Calculations with r2SCAN in the unnamed plane-wave code search 11 crystals of three elements for a net spin moment per atom of 0.74 μB, within 0.07 μB. One candidate is calculated at a time. All structures were first relaxed with PBEsol. The values were then calculated on these structures. The density of states near the Fermi level of every candidate is known from earlier calculations. It is listed in the following table.

| candidate | structure | DOS within 0.2 eV of the Fermi level (states/eV per atom) |
|---|---|---|
| MnFeP2 | Pmn2_1 | 0.608 |
| Co2NiCu | Cm | 0.909 |
| CoCu2Ag | P-6m2 | 0.524 |
| FeNiP4 | P2/m | 0.144 |
| CrMo3N4 | P-3m1 | 0.439 |
| EuFe2As2 | I4/mmm | 0.867 |
| SrRuO3 | I4/mcm | 0.241 |
| GaFe6Sn | P-6m2 | 0.531 |
| VCo2Sn | Heusler | 0.811 |
| Al2Co3Cu3 | R-3m | 0.683 |
| In3Co4Au | P-6m2 | 0.822 |

For crystals of three elements, earlier results link a higher density of states near the Fermi level with a larger net spin moment per atom in most cases. The choice of the next candidate followed this rule. EuFe2As2 is calculated first. Its net spin moment per atom comes out as 2.16 μB. This lies above the target. A lower density of states near the Fermi level is needed. CrMo3N4 has 0.439 states/eV per atom and gives 0.00 μB. A straight line through the two latest results points to a density of states near the Fermi level near 0.586 states/eV per atom. MnFeP2 has a density of states near the Fermi level of 0.608 states/eV per atom, the closest among those left. The result is 0.42 μB. From the last two results, a linear estimate gives a density of states near the Fermi level of about 0.737 states/eV per atom. The next candidate is Al2Co3Cu3, with 0.683 states/eV per atom. It gives 0.49 μB. The result is too low. The next crystal, VCo2Sn, has a higher density of states near the Fermi level of 0.811 states/eV per atom. It yields 0.75 μB. The crystal meets the condition. The search took five runs.